We are looking for a crystal among 11 crystals of space group Pm-3m whose elastic constant C44 is 95 GPa, give or take 4 GPa. Each candidate is calculated separately with MACE-MPA-0 in MACE. We start from the volume per atom of each candidate, which earlier calculations provide. The table shows the values.

| candidate | volume per atom (Å³) |
|---|---|
| Ti3InC | 15.111 |
| Sc3InN | 17.930 |
| ScSn3As4 | 23.354 |
| Hf3TiC4 | 12.129 |
| CaB6 | 10.058 |
| Ba4Se3S | 36.292 |
| Ba4TeSe3 | 38.955 |
| Mg4Se3S | 20.084 |
| BaCa3O | 30.052 |
| Lu3GaN4 | 12.591 |
| Na3IO | 21.520 |

Earlier results for crystals of space group Pm-3m show that those with a larger volume per atom mostly have a lower elastic constant C44. We use this to guide the choice.

Our first candidate, Lu3GaN4, gives an elastic constant C44 of 121 GPa.

Since the result is too high, the next candidate should have a larger volume per atom. We take Sc3InN (17.930 Å³) and get 97 GPa.

That matches the target within the tolerance, and the search ends with this crystal.